The aim is to find, among 14 crystals of space group R-3, one with a minimum direct gap of 5.3 eV to within 0.2 eV. Candidates are calculated one after another using PBE in CP2K.

The following table lists the formation energy of each candidate, known from earlier calculations.

```
candidate   formation energy (eV/atom)
Na2MoSiO6                        -2.09
LiTaO3                           -2.76
Li2NbVO6                         -2.34
MgHfO3                           -3.20
La2YGaO6                         -2.98
Na2MoSnO6                        -1.74
Li2NbSbO6                        -1.97
CdSnO3                           -1.32
SnPb6S7                          -0.53
LaScB2O6                         -3.01
MgCu2Si2O6                       -1.76
CaLi3MnP3                        -0.66
SiGe3O8                          -1.51
TiZnO3                           -2.38
```

Among crystals of space group R-3, a higher formation energy has mostly gone with a smaller minimum direct gap in earlier results. The choice of candidate follows this.

The search starts with Li2NbVO6, whose minimum direct gap is found to be 1.4 eV. The value is below the target. Moving to a lower formation energy, the search turns to MgHfO3 (-3.20 eV/atom), which gives 5.2 eV. With this value inside the tolerance, the search is complete after two runs.